Calculations with PBE in VASP were used to determine at which strain along [010] under uniaxial stress the density of MgZn2CdTe4 (Pmm2) came to 4.977 g/cm³, within 0.006 g/cm³. The calculations were restricted to the settings 0, +1.5, +3 and +4.5 %, and no other values were accessible.

At 0 %, the first run gave 4.990 g/cm³.

Because stretching a crystal usually lowers its density, and the value obtained so far was too high, the appropriate next setting was +1.5 %. It gave 4.960 g/cm³.

The target of 4.977 g/cm³ lay between the results for 0 % and +1.5 %, which were neighbouring settings, but neither result was within the tolerance. The closer of the two was 0 %, with 4.990 g/cm³. A straight line between the two results reached the target at about +0.6 %.